We want the strain along [0001] under uniaxial stress at which Cd (hcp) has an electron mean free path at 300 K of 13.80 nm, with a tolerance of 0.20 nm. Each run is a PBEsol calculation in the unnamed plane-wave code. The available settings are -0.8, 0, +0.8 and +1.6 %. Values between them cannot be run.

Run 1 is at +0.8 % and gives 11.09 nm. Too low. A single run does not say which way to change the setting, so the next run is at -0.8 %. It gives 13.86 nm.

The result meets the target of 13.80 nm within the tolerance. The search stops here. An interpolation between the runs places exactly 13.80 nm at about -0.765 %.